Setting the thickness of a film with (010) faces to reach a wanted ionisation energy for ZnCdSe2 (Cm)

We want the thickness of a film with (010) faces that brings the ionisation energy of ZnCdSe2 (Cm) to 5.959 eV, with a tolerance of 0.010 eV. To find it, we run calculations with PBEsol in VASP at several settings. For this exercise, a calculation can be done at 4.1, 6.2, 8.3 and 10.3 Å, but not in between or beyond these values.

As a starting point we take 10.3 Å, which gives 5.721 eV. We began at one end of the range and got a value below the target. The search can only continue in one direction now. Trying 6.2 Å gives 5.822 eV.

That step helped but fell short. Going on to 4.1 Å gives 5.960 eV. This is within the tolerance, so the search ends here.